This section looks for one among 12 crystals that contain lead with a formation energy of −0.394 eV/atom, within 0.090 eV/atom. Candidates are calculated one at a time with MACE-MPA-0 in MACE. The following table collects known values. It lists the mean nearest-neighbour distance of each candidate, as found in earlier calculations.

| candidate | structure | mean nearest-neighbour distance (Å) |
|---|---|---|
| NbRuPb2O6 | P4/mmm | 2.156 |
| Zr2SiPbO8 | I-4m2 | 1.895 |
| SnPbTeS | Pmm2 | 2.944 |
| NbInPb2O6 | P4/mmm | 2.185 |
| ScPb2BiO6 | P4/mmm | 2.229 |
| HfNbPb2O6 | Pmm2 | 2.124 |
| SrTiSnPbO6 | Pmmm | 2.157 |
| ZrPb2 | Cmcm | 3.116 |
| Sr2SnPbO6 | Fm-3m | 2.246 |
| Ti4Pt4Sn3Pb | P-43m | 2.691 |
| SrPb3 | Cu3Au type | 3.568 |
| Zr2TiPb3O9 | Pm | 2.067 |

The choice is guided by earlier results. For crystals that contain lead, those with a larger mean nearest-neighbour distance mostly show a higher formation energy.

1. The search starts with Zr2TiPb3O9. It gives −2.541 eV/atom.
2. The value is too low. So the search moves to a larger mean nearest-neighbour distance. The next candidate is ZrPb2 (3.116 Å), which gives −0.043 eV/atom.
3. A linear estimate from the last two results places the target near a mean nearest-neighbour distance of 2.969 Å. The closest remaining candidate is SnPbTeS (2.944 Å). It gives −0.376 eV/atom.

The value is close enough to −0.394 eV/atom. This crystal is therefore the answer.